## Finding the share of In replaced by Ga that gives In2AsN (Pmn2_1) a set lattice parameter a

The task was to find the share of In replaced by Ga that brought the lattice parameter a of In2AsN (Pmn2_1) to 3.6898 Å, within 0.0070 Å. Calculations were done with PBE in Quantum ESPRESSO 7.5. Runs were possible only at 0, 25, 50, 75 and 100 %.

We started at 100 %, which gave 3.5849 Å. With the first run at one end of the range and its value too low, the remaining settings all lay on one side. We ran 75 % next and obtained 3.6894 Å. That met the target. The final setting was 75 %, giving 3.6894 Å, after two runs.